# Locating a wanted effective electron mass among crystals that contain niobium

Among 10 crystals that contain niobium, which one has an effective electron mass of 0.835 mₑ to within 0.040 mₑ? I find out by calculating candidates one by one with HSE06, in VASP.

The minimum direct gap of each candidate is known from earlier calculations and is listed below.

```
candidate	minimum direct gap (eV)
NbRuP (half-Heusler)	2.5
NbAlPb2O6 (Fm-3m)	3.8
NbRuBi (half-Heusler)	2.2
BaSrScNbO6 (R3)	4.5
Nb2O5 (C2/m)	4.5
Li3NbTe3Se (R3m)	2.7
KNbO3 (R3m)	4.9
BaScNbSnO6 (R3m)	3.3
Li3NbO4 (I-42m)	7.1
NbRuAs (half-Heusler)	2.5
```

The choice is guided by a trend seen earlier for crystals that contain niobium. Where the minimum direct gap is larger, the effective electron mass is mostly larger as well.

The first candidate is Li3NbO4, and its effective electron mass comes out as 2.255 mₑ. Since the result lies above the target, I choose a candidate with a smaller minimum direct gap. It is NbAlPb2O6 (3.8 eV), and the result is 0.576 mₑ. Too low. I therefore pick BaSrScNbO6, whose minimum direct gap is larger at 4.5 eV, and obtain 0.657 mₑ. To bring the value up I take KNbO3, whose minimum direct gap of 4.9 eV is larger. It yields 0.819 mₑ. So this is the crystal the search was meant to find.